A target minimum direct gap in crystals of two elements

Out of 10 crystals of two elements, we want the one with a minimum direct gap of 2.9 eV, give or take 0.2 eV. Each candidate gets its own G0W0@LDA run in ABINIT 10.8.3. The structures weren't relaxed with the same method. That was done beforehand with LDA. First, the mean atomic mass. We already have it for all of them:

```
candidate    structure  mean atomic mass (u)
GaN        zinc blende                 41.87
BP         zinc blende                 20.89
GaN           wurtzite                 41.87
GaP        zinc blende                 50.35
Rb2Te         P6_3/mmc                 99.51
CsCl         CsCl type                 84.18
AlN          NiAs type                 20.49
GaAs       zinc blende                 72.32
SiO2            rutile                 20.03
LiF          rock salt                 12.97
```

In crystals of two elements, earlier results link the two the other way round. A higher mean atomic mass mostly means a smaller minimum direct gap. We let that steer the choice.

1. We start with BP. Its minimum direct gap comes out at 4.3 eV.
2. The value is too high, so we move to a higher mean atomic mass. We take GaN (zinc blende) (41.87 u) and get 3.3 eV.
3. From the last two points, a straight line gives a mean atomic mass of roughly 50.26 u. GaP is closest among the rest, at 50.35 u. We get 2.8 eV.

That is close enough to 2.9 eV. We are done after three runs.